The aim here is to find the pressure at which the minimum optical phonon frequency of In2AsP (P-4m2) reaches 13.4 cm⁻¹, to within 1.0 cm⁻¹. This was done with calculations using GFN1-xTB in tblite 0.8.0. Only a fixed set of settings was available for the calculations, namely 0, 0.5, 1 and 2 GPa, so the answer has to be one of these.

I started at 0 GPa, which gives 33.3 cm⁻¹. The first run used the setting at one end of the available range, and the value it gave was too high. This meant that only the settings on one side of it were left to try, so the next run used 1 GPa, which gave 25.5 cm⁻¹. A linear estimate from the last two runs puts the target at roughly 2.55 GPa, so the next run was at 2 GPa, the closest setting available. It gives 13.1 cm⁻¹. This is within the tolerance, so the search ended here.